Among 9 crystals that contain arsenic, I searched for one with a minimum direct gap of 1.64 eV, to within 0.03 eV, calculating candidates one by one with BEEF-vdW in VASP 6.6.1.

The mean nearest-neighbour distance of each candidate is known from earlier calculations:

```
candidate	structure	mean nearest-neighbour distance (Å)
MgBeSi2As4	I-4	2.375
NaBeAs	P6_3/mmc	2.532
Al3InAs4	Amm2	2.508
Al5Sb2As3	Imm2	2.528
BaBiAsO6	P312	2.014
SrMg2As2	P-3m1	2.810
CaBiAsO6	P312	1.977
MgBeGe2As4	I-4	2.395
SrBiAsO6	P312	1.994
```

Earlier results for crystals that contain arsenic show that those with a larger mean nearest-neighbour distance mostly have a smaller minimum direct gap. I use this to guide the choice. Starting with MgBeGe2As4, I obtain a minimum direct gap of 0.56 eV. To bring the value up I go to a smaller mean nearest-neighbour distance: CaBiAsO6 at 1.977 Å gives 1.68 eV. The last two results define a straight line that reaches the target at a mean nearest-neighbour distance of about 1.992 Å. Of the candidates not yet calculated, SrBiAsO6 (1.994 Å) is closest, and its result is 1.63 eV. So this is the one, found after three runs.